We wish to determine the biaxial strain in the (100) plane that brings the density of AlH3O3 (P2_1/c) to 2.59 g/cm³, to within 0.01 g/cm³. The calculations are made in MACE 0.3.16 with MACE-MPA-0+D3(BJ). The available settings are limited to -3, -2, -1 and 0 %, and the answer must be sought among these.

We begin at -2 % and obtain 2.63 g/cm³.

Our result is too high, and we use what is known to decide the next step. As stretching a crystal usually lowers its density, the appropriate setting is 0 %. With it we obtain 2.54 g/cm³.

If we draw a straight line through the last two runs, it meets the target at roughly -1.1 %. We therefore take the nearest available setting, -1 %, and obtain 2.58 g/cm³.

With this result the target is met within the tolerance. In total the search required three runs.